# Solution: the biaxial strain in the (0001) plane needed for a given volume per atom of LaGdO3 (P3m1)

The task is to find the biaxial strain in the (0001) plane at which LaGdO3 (P3m1) has a volume per atom of 15.43 Å³, to within 0.03 Å³. The volume per atom is calculated with PBE in VASP 6.6.1. Calculations can only be carried out at the following settings: -2, -1, 0, +1 and +2 %.

At 0 %, the first calculation gives 15.55 Å³. The value so far is too high. Since stretching a crystal usually gives it more volume, the next setting to try is -2 %, which gives 15.28 Å³. The linear estimate from the last two runs is about -0.9 %. The closest setting we can use is -1 %, and there the result is 15.42 Å³. That result is close enough to 15.43 Å³, and the search stops after three runs.